**Which strain along [11-20] under uniaxial stress brings the mean nearest-neighbour distance of AlCo3 (P-3m1) to its target value**

For AlCo3 (P-3m1) we set out to find the strain along [11-20] under uniaxial stress at which its mean nearest-neighbour distance reaches 2.4615 Å, within 0.0010 Å, by calculation with EAM in LAMMPS. Only the settings -3, -2, -1 and 0 % were available for runs, and no values between them have been computed.

The search opened with a run at 0 %, which gave 2.4893 Å. Since stretching a crystal usually moves its atoms apart, and the value found so far was too high, the search shifted to −2 %, where the result was 2.4679 Å. The last two runs, joined by a straight line, point to about −2.6 %. At −3 %, the nearest setting we could use, the calculation gave 2.4608 Å. That is close enough to the target of 2.4615 Å, and no further runs were needed.